Search over biaxial strain in its plane for a target band gap in BiSbTe3 (single layer)

For BiSbTe3 (single layer), the goal is a band gap of 0.757 eV within 0.010 eV, and the biaxial strain in its plane that gives it is sought through PBEsol+D3 calculations in GPAW 26.7.0. Runs are possible at 0, +0.8, +1.6 and +2.4 % only, so the answer has to be one of these settings.

A first run is made at +1.6 % and gives 0.618 eV. The result lies below the target. To find out which way to move, the next run is made at +0.8 %, which gives 0.685 eV. A straight line through the last two runs reaches the target at about -0.06 %. The nearest available setting is 0 %, which gives 0.760 eV. This is within the tolerance, and the search ends after three runs.

For reference, each run described above appears in the following table, in order of execution.

| strain (%) | band gap (eV) |
|---|---|
| 1.6 | 0.618 |
| 0.8 | 0.685 |
| 0 | 0.760 |